## Search over pressure for a target mean nearest-neighbour distance of TiTaNb2Ru4 (Amm2)

The task is to find the pressure at which the mean nearest-neighbour distance of TiTaNb2Ru4 (Amm2) reaches 2.673 Å, within 0.001 Å. This is determined by calculations with MACE-MPA-0 in MACE. Runs are limited to 0, 2, 4 and 6 GPa.

The search starts at 0 GPa, with a result of 2.681 Å. So far the value is too high. It is known that pressure usually brings the atoms closer together. The next setting is therefore 2 GPa, which gives 2.673 Å. This meets the target of 2.673 Å within the tolerance, and the search stops here.